Using the unnamed code with HSE06, the workflow calculates the mean nearest-neighbour distance of 16 crystals of two elements one by one until it finds a value of 2.137 Å, within 0.040 Å. Each candidate's mean atomic mass is already known and serves as a guide. The values are listed below.

| candidate | structure | mean atomic mass (u) |
|---|---|---|
| TiSi2 | Cmcm | 35 |
| SiSn3 | I-42d | 96 |
| ZnSe | P6_3mc | 72 |
| TiN | rock salt | 31 |
| FePt3 | P4/mmm | 160 |
| CoGe2 | fluorite | 68 |
| TaRh | P4/nmm | 142 |
| SnO2 | P4_2/nmc | 50 |
| AuSn | NiAs type | 158 |
| CeO2 | fluorite | 57 |
| SnTe | rock salt | 123 |
| MoN | NiAs type | 55 |
| LaS | rock salt | 85 |
| CdS | wurtzite | 72 |
| IrRu | P-3m1 | 147 |
| InSn | NiAs type | 117 |

In earlier results for crystals of two elements, crystals whose mean atomic mass is higher mostly have a mean nearest-neighbour distance that is larger, which serves as a guide for the selection.

1. The search starts with InSn, and the calculation gives 3.093 Å.
2. This is too high, so the next candidate should have a lower mean atomic mass. The choice is TiN, whose mean atomic mass is 31 u, and it gives 2.103 Å.

The target is met by TiN, with 2.103 Å, and the workflow finishes after two runs.